The volume per atom of SiGe3Pb2 (P3m1) should come to 29.2 Å³, give or take 0.1 Å³. We vary the biaxial strain in the (0001) plane and compute the volume per atom with PBE in GPAW. The search is limited to 0, +1, +2 and +3 %. Runs at other settings are not possible.

First run: +1 %, giving 29.6 Å³. So far the result is too high. We know that stretching a crystal usually gives it more volume. This points to 0 %, which gives 29.2 Å³. That is close enough to 29.2 Å³. The search stops after two runs.